**Finding the strain along [010] under uniaxial stress at which Nb3AlAgMo3 (Pmm2) reaches a chosen density**

Using UPET 0.3.1 and PET-OMat-S, we search for the strain along [010] under uniaxial stress at which Nb3AlAgMo3 (Pmm2) reaches a density of 8.671 g/cm³ within 0.008 g/cm³. Calculations are available only at the following settings: -1.2, 0, +1.2 and +2.4 %.

The first run, at 0 %, gives 8.648 g/cm³.

So far the result is too low. We know that stretching a crystal usually lowers its density. Following that, the next run uses -1.2 % and yields 8.690 g/cm³. Since -1.2 % and 0 % are neighbours and their results straddle 8.671 g/cm³ without either falling within the tolerance, no available setting fits. The best we can do is -1.2 %, at 8.690 g/cm³. Drawing a straight line between the two results, the target is reached at about -0.7 %.